The question is this. At what biaxial strain in the (001) plane does the in-plane stress of Si2GeC (P-4m2) reach 3.55 GPa, within 0.40 GPa? We answer it with LDA calculations in VASP. Only a fixed set of settings is allowed: -2, -1, +1 and +2 %.

We start at -1 %. The result is -2.28 GPa.

The result so far is too low. Physics gives a guide here: more stretching needs more tensile stress. Following it, we choose +1 % and obtain 1.94 GPa.

A straight line through the last two runs reaches the target at about +1.8 %. The nearest setting available is +2 %. It gives 3.39 GPa.

The target is met, so the search finishes.